Our task is to find a crystal. It should have a band gap of 2.927 eV, within 0.200 eV. The candidates are 13 crystals of space group C2/m that contain oxygen, and we calculate them one by one with r2SCAN in VASP 6.6.1. The structures used here were not relaxed with the same method. They were relaxed beforehand with PBE. The mean atomic mass does not need to be calculated. The table below gives it for every candidate.

| candidate | mean atomic mass (u) |
|---|---|
| Li2TaNbO6 | 38 |
| NaLi3C2O6 | 14 |
| HfSiSn2O8 | 48 |
| In2Si2O7 | 36 |
| HfSi3O8 | 33 |
| ZrHf2TiO8 | 52 |
| Hf2SiGeO8 | 49 |
| K8NbGaO8 | 34 |
| Lu4TiSe4O4 | 87 |
| Lu4HfSe4O4 | 97 |
| Li2CO3 | 12 |
| Lu4ZrSe4O4 | 90 |
| Mg6ZnCdO8 | 28 |

Earlier results for crystals of space group C2/m that contain oxygen show a trend. Those with a higher mean atomic mass mostly have a smaller band gap. We use this to guide our choice.

We start with Mg6ZnCdO8. The calculation gives 3.212 eV. The result is above what we want. We turn to HfSi3O8, which has a higher mean atomic mass of 33 u. Its calculation gives 4.047 eV. The result for HfSi3O8 is a surprise. It lies further from the target, although the mean atomic mass suggested otherwise. The mean atomic mass is not the only factor. The search continues. Since the value is too high, the search moves to a higher mean atomic mass: ZrHf2TiO8 (52 u), giving 2.877 eV. So this crystal matches the target of 2.927 eV. We can stop the search now.